**Candidate selection for a required band gap among crystals that contain caesium**

The task is to find which of 13 crystals that contain caesium has a band gap of 2.363 eV, to within 0.200 eV. The band gap is calculated for one candidate at a time with HSE06 in Quantum ESPRESSO. The crystal structures were relaxed beforehand with PBEsol. The candidates and their known mean atomic masses are listed below.

| candidate | structure | mean atomic mass (u) |
|---|---|---|
| CsAgCl2 | P4/nmm | 78 |
| Cs2S3 | Cmc2_1 | 72 |
| Cs2LiLaCl6 | Fm-3m | 62 |
| Cs2NiF6 | Fm-3m | 49 |
| CsHgBr3 | P6_3/mmc | 115 |
| CsMgF3 | cubic perovskite | 43 |
| Cs2LiAgCl4 | P4mm | 65 |
| CsRbNaYCl6 | F-43m | 54 |
| CsHgBr3 | cubic perovskite | 115 |
| CsMnF3 | cubic perovskite | 49 |
| Cs2PtF6 | Fm-3m | 64 |
| CsBr | rock salt | 106 |
| Cs2PdF6 | Fm-3m | 54 |

Earlier results for crystals that contain caesium show that those with a higher mean atomic mass mostly have a smaller band gap. This guides the choice of candidates.

The first candidate is CsBr, with a band gap of 5.495 eV. The value exceeds the target. We therefore moved to CsHgBr3 (P6_3/mmc), whose mean atomic mass is higher at 115 u, and obtained 2.562 eV. This is the crystal sought, and the search ends after two runs.